Which biaxial strain in the (100) plane brings the band gap of RbLaSn2O6 (P4/mmm) to its target value

Our aim was to locate the biaxial strain in the (100) plane at which RbLaSn2O6 (P4/mmm) has a band gap of 1.084 eV, allowing a deviation of 0.020 eV, and we did this through a series of PBEsol+D3 calculations in GPAW. Structural relaxation had already been carried out with PBEsol before these values were calculated. The calculations could only be carried out at -0.75, 0, +0.75 and +1.5 %, so the answer has to be read from these settings.

The search opened with a run at 0 %, which gave 1.340 eV.

That was higher than wanted, but one run could not show which way to go, so we probed at -0.75 % as well and found 1.458 eV.

Following a straight line through the previous two results, we expected to meet the target at about +1.63 %. The closest available setting, +1.5 %, gave 1.086 eV.

That is close enough to the target of 1.084 eV, and no further runs were needed.